Picking a crystal from films that contain aluminium by its minimum direct gap

Among 12 films that contain aluminium, I wanted one with a minimum direct gap of 0.92 eV, to within 0.05 eV. The minimum direct gap was calculated with r2SCAN in VASP for one candidate at a time. Earlier calculations already give the mean nearest-neighbour distance for all candidates. Here they are:

| candidate | crystal structure | film | mean nearest-neighbour distance (Å) |
|---|---|---|---|
| Al3Ga2P5(010) | Cm | 5.8 Å | 2.333 |
| ScAl2InN4(11-20) | P3m1 | 8.3 Å | 1.907 |
| AlN(10-10) | P6_3/mmc | 14.3 Å | 1.887 |
| AlGa2As3(11-20) | P3m1 | 8.0 Å | 2.433 |
| AlGa4Sb5(100) | Imm2 | 8.7 Å | 2.646 |
| Al3SbAs2(110) | – | 12 Å, Sb at the surface | 2.463 |
| AlInP2(110) | I-42d | 8.0 Å | 2.384 |
| Al3GaBiAs3(11-20) | R3m | 8.3 Å | 2.475 |
| AlGa4As5(11-20) | R3m | 6.0 Å | 2.439 |
| AlGaSbAs(11-20) | P3m1 | 6.3 Å | 2.485 |
| InAlN2(11-20) | R3m | 6.6 Å | 1.897 |
| AlCdAsSe(11-20) | R3m | 8.2 Å | 2.457 |

The choice follows a trend seen earlier among films that contain aluminium, where a larger mean nearest-neighbour distance mostly goes with a smaller minimum direct gap.

1. The search starts at InAlN2(11-20), whose minimum direct gap is 1.49 eV.
2. That is too high, so next is a crystal with a larger mean nearest-neighbour distance: AlInP2(110), with 2.384 Å. It gives 2.07 eV.
3. AlInP2(110) did not follow the rule of thumb and moved away from the target, so mean nearest-neighbour distance alone does not decide it. The search goes on. Since the result is above the target, I picked AlGa4Sb5(100), with a larger mean nearest-neighbour distance of 2.646 Å. Its result is 0.89 eV.

This crystal is the match, and the search is finished after three runs.